Selecting among crystals of space group I-4m2 that contain sulfur by maximum zone-centre phonon frequency without LO shift

Which of 9 crystals of space group I-4m2 that contain sulfur has a maximum zone-centre phonon frequency without LO shift of 455.35 cm⁻¹, within 4.00 cm⁻¹? The candidates were calculated one at a time with Stillinger-Weber in LAMMPS 22 Jul 2025 to answer this.

The following table gathers the volume per atom of the candidates, taken from earlier calculations.

| candidate | volume per atom (Å³) |
|---|---|
| ZnCd6S7 | 24.024 |
| Zn3SeS2 | 20.898 |
| Cd3SeS2 | 25.760 |
| Zn5Te2SeS2 | 23.995 |
| Hg3TeS2 | 27.658 |
| Hg3SeS2 | 26.087 |
| Hg3Se2S | 27.091 |
| Cd5TeSe2S2 | 27.647 |
| Hg5TeSe2S2 | 27.865 |

Since earlier results for crystals of space group I-4m2 that contain sulfur mostly pair a larger volume per atom with a lower maximum zone-centre phonon frequency without LO shift, candidates were chosen with this in mind.

The first candidate is Hg5TeSe2S2, whose maximum zone-centre phonon frequency without LO shift comes out as 339.20 cm⁻¹. Being too low, the result leads to Zn3SeS2, a candidate with a smaller volume per atom of 20.898 Å³. Its calculation gives 455.84 cm⁻¹. This is the crystal the search was looking for, so no further candidates were examined.